# Screening crystals of space group Cmmm for a given mean nearest-neighbour distance

The aim is to find which of 14 crystals of space group Cmmm has a mean nearest-neighbour distance of 2.749 Å, within 0.030 Å. The mean nearest-neighbour distance is calculated for one candidate at a time, with PBE in SIESTA. The mean atomic mass of each candidate is already known and listed below.

```
candidate    mean atomic mass (u)
HfSnO4                      60.20
ZrNiH2                      37.98
Zn2SeO                      56.43
HfGeO4                      52.52
HfTiW2O8                    60.17
FeIr2Sn3                   132.74
Al2Co                       37.63
LiFeF4                      23.13
SrLi2TaNbO7                 40.61
HfWSi4                      79.11
HfSiO4                      45.10
Al3Ni5                      46.80
TiSi2SnO8                   29.23
TaMo                       138.45
```

Among crystals of space group Cmmm, a higher mean atomic mass mostly goes with a larger mean nearest-neighbour distance, as earlier results show. The search uses this to choose the next candidate. The first candidate, TiSi2SnO8, gives 1.855 Å. Being below the target, this calls for a candidate with a higher mean atomic mass. FeIr2Sn3, at 132.74 u, gives 2.729 Å. With this result, the target of 2.749 Å is met within the tolerance. The crystal sought has thus been found.